We searched for the thickness of a film with (100) faces that brought the density of states near the Fermi level of Si3GeC2 (I-4m2) to 0.30 states/eV per atom, within 0.01 states/eV per atom, using PBEsol calculations performed with Quantum ESPRESSO. The grid of settings comprised 4.9, 6.5, 8.2 and 9.8 Å only.

Starting at 9.8 Å, we obtained 0.13 states/eV per atom.

Since the result from the extreme setting used first was too low, all remaining candidates lay on one side of it. The run with 8.2 Å followed and yielded 0.18 states/eV per atom.

The last step had moved in the right direction but not far enough, so the next run was made further on, at 4.9 Å. It gave 0.29 states/eV per atom.

This lay close enough to the target of 0.30 states/eV per atom, and the search stopped after three runs.

Each calculation reported in this section appears in the table below, in the order in which it was run.

| thickness (Å) | DOS within 0.2 eV of the Fermi level (states/eV per atom) |
|---|---|
| 9.8 | 0.13 |
| 8.2 | 0.18 |
| 4.9 | 0.29 |